Finding the thickness of a film with (001) faces that gives GeO2 (rutile) a set ionisation energy

This section looks at the ionisation energy of GeO2 (rutile). We look for the thickness of a film with (001) faces where it equals 8.224 eV, within 0.060 eV. All runs use PBE in CP2K. Only the following settings are possible for the runs: 5.8, 7.3, 8.7 and 10.2 Å.

We begin with a run at 10.2 Å. It gives 7.047 eV. The search started at one end of the range, and the result was too low. That leaves only the settings on one side. I chose 8.7 Å for the next run. The result was 7.123 eV. The last change was in the right direction. It was not enough, so we go on to 7.3 Å. This gives 7.133 eV. The last step helped, but it was too small. The next run is at 5.8 Å, further on. It gives 8.238 eV. This result is within the tolerance. The search took four runs in total.